I want to know at which strain along [001] under uniaxial stress the mean nearest-neighbour distance of PaNa3F8 (I4/mmm) reaches 2.2783 Å, within 0.0005 Å. I answer this with SevenNet-l3i5 calculations in SevenNet. The available runs cover -1.2, 0, +1.2 and +2.4 % and nothing in between.

My first calculation is at 0 %. It gives 2.2811 Å. With the value too high, I used what is known from physics: stretching a crystal usually moves its atoms apart. That pointed me to -1.2 %, and the run gave 2.2781 Å. That is within the tolerance, so I ended the search here after two runs. Between the runs, the interpolated setting for exactly 2.2783 Å is about -1.12 %.